For Zn2Hg2TeSe3 (Pm), we search for the strain along [100] under uniaxial stress that brings the transverse strain to -0.499 %. A result within 0.090 % counts as a match. The method is LDA, and the program is SIESTA 5.4.2. Only the following settings are possible for the runs: -2.4, -1.2, +1.2 and +2.4 %.

The first run is at -2.4 %. It gives 0.907 %. It is known that a crystal that is stretched in one direction usually shrinks across it. The current value is too high, so the next setting was +1.2 %. This run gave -0.442 %. This result is within the tolerance. The search took two runs in total.